Which of 12 crystals of two elements has a band gap of 6.8 eV, within 0.3 eV? To find out, I calculated the band gap for one candidate at a time. I used optB86b-vdW in VASP 6.6.1. Before these calculations, all structures were relaxed with r2SCAN+D3(BJ).

For all candidates, the mean atomic mass is already available. The following table lists it.

```
candidate        mean atomic mass (u)
ZrBr4 (P2/c)                     82.2
Te2C (R-3c)                      89.1
PtAs2 (P-3m1)                   115.0
MoS2 (P6_3/mmc)                  53.4
ZrS2 (P6_3mc)                    51.8
AsF5 (P6_3/mmc)                  28.3
PtBi2 (P31m)                    204.3
TiS2 (P6_3mc)                    37.3
CO2 (R-3c)                       14.7
NiS2 (P6_3mc)                    40.9
SnBr4 (P2_1/c)                   87.7
CF4 (C2/c)                       17.6
```

Earlier results for crystals of two elements show a trend. Those with a higher mean atomic mass mostly have a smaller band gap. We use this to guide the choice.

The first candidate is Te2C. Its band gap comes out as 1.0 eV. The result falls short of the target. The next crystal needs a lower mean atomic mass. CO2 fits this with 14.7 u. Its result is 6.7 eV. The result lies within the tolerance. This crystal is the answer, found after two runs.